This search targets a minimum direct gap of 3.05 eV, within 0.02 eV, for HgI (I4/mmm). The variable is the pressure, and G0W0@r2SCAN calculations in VASP supply each value. All calculations start from structures that HSE06+D3 had already relaxed. Runs are available at 0, 0.5, 1 and 2 GPa and at no other settings.

At 1 GPa, the first calculation yields 2.94 eV. This is too low, and a single run does not show which way to go, so a second run follows at 2 GPa. It gives 2.78 eV. Drawing a straight line through the two latest results puts the target near 0.31 GPa. At 0.5 GPa, the closest setting on offer, the result is 3.05 eV. With this result inside the tolerance, the search concludes.